## Selecting from crystals of three elements by longitudinal speed of sound

The task is to find, among 14 crystals of three elements, a crystal with a longitudinal speed of sound of 3.6 km/s within 0.1 km/s. We use PET-OMat-S in UPET and treat the candidates one by one.

We know the mean atomic mass of all candidates in advance, as the table below shows.

| candidate | structure | mean atomic mass (u) |
|---|---|---|
| Cu3PS3 | R3c | 45 |
| Mg3Ag2S4 | P-43m | 46 |
| Mg8SiGe3 | Pm-3m | 37 |
| Co2PtIr | C2/m | 126 |
| AlW4S8 | F-43m | 78 |
| Ni3Pd3Sn2 | Pmm2 | 92 |
| NbMnAs2 | P-3m1 | 74 |
| Co3Ag3Sn2 | Pmm2 | 92 |
| CoCuAu2 | C2/m | 129 |
| Cu3AgPt2 | P3m1 | 115 |
| Ti3NiSi8 | Pm-3m | 36 |
| Co2IrRu | C2/m | 103 |
| CaMg2As2 | P-3m1 | 48 |
| TiWSi2 | Pmc2_1 | 72 |

The choice of the next candidate follows a trend seen in earlier results for crystals of three elements: a higher mean atomic mass mostly comes with a lower longitudinal speed of sound. We begin with Mg8SiGe3, which gives 6.3 km/s. Since the result exceeds the target, the next candidate has a higher mean atomic mass. We take CoCuAu2 (129 u) and find 3.6 km/s. The result meets the target of 3.6 km/s, so this crystal is the one sought.